The aim of this series of runs is to find the pressure at which the band gap of MgO (rock salt) reaches 7.753 eV, within 0.020 eV. Each run is a G0W0@PBE calculation in ABINIT 10.8.3. The crystal structures used here had already been relaxed with r2SCAN before these calculations were run. Runs can be carried out at 0, 1.5, 3 and 6 GPa and at no other settings.

A first calculation at 1.5 GPa returns 7.458 eV.

Because the value falls short of the target and the right direction cannot be told from a single run, a second run is placed at 3 GPa, with the result 7.562 eV.

A straight line through the last two runs reaches the target at about 5.8 GPa. The nearest available setting is 6 GPa, and the run there gives 7.764 eV.

As this lies within the tolerance of the target, the search ended at this point.